Among 11 crystals that contain tellurium, one with a formation energy of -0.192 eV/atom, within 0.020 eV/atom, was sought. The formation energy was calculated for one candidate at a time with SevenNet at the SevenNet-l3i5+D3(BJ) level. For each candidate, the mean nearest-neighbour distance was determined in earlier calculations. These values are listed in the following table.

```json
[
  {"candidate": "In6TeSe4S", "structure": "Cm", "mean nearest-neighbour distance (Å)": 2.68},
  {"candidate": "ZnCdTeSe", "structure": "R3m", "mean nearest-neighbour distance (Å)": 2.56},
  {"candidate": "Mo4TeSe6S", "structure": "Pm", "mean nearest-neighbour distance (Å)": 2.52},
  {"candidate": "WMo3Te2S6", "structure": "Pm", "mean nearest-neighbour distance (Å)": 2.46},
  {"candidate": "GaAuTeSe", "structure": "I2_12_12_1", "mean nearest-neighbour distance (Å)": 2.56},
  {"candidate": "Ga3In5Te3Se5", "structure": "Cm", "mean nearest-neighbour distance (Å)": 2.61},
  {"candidate": "Ga2TeSe", "structure": "P-3m1", "mean nearest-neighbour distance (Å)": 2.51},
  {"candidate": "In4TeSeS2", "structure": "P3m1", "mean nearest-neighbour distance (Å)": 2.65},
  {"candidate": "BiSbTe2S", "structure": "C2/m", "mean nearest-neighbour distance (Å)": 2.86},
  {"candidate": "BiSb5Te7Se2", "structure": "Cm", "mean nearest-neighbour distance (Å)": 2.98},
  {"candidate": "Mg5ZnHg4Te6S4", "structure": "Pm", "mean nearest-neighbour distance (Å)": 2.63}
]
```

In earlier results for crystals that contain tellurium, candidates with a larger mean nearest-neighbour distance mostly showed a higher formation energy as well. The search is directed accordingly. The search was started with ZnCdTeSe. Its formation energy was found to be -0.488 eV/atom. A result below the target was obtained, so BiSbTe2S was selected, having a larger mean nearest-neighbour distance of 2.86 Å. The calculation gave -0.222 eV/atom. Since the last result was too low, a candidate with a larger mean nearest-neighbour distance was taken. For BiSb5Te7Se2 (2.98 Å), -0.185 eV/atom was obtained. This crystal meets the tolerance and is recorded as the result of the search, which required three runs.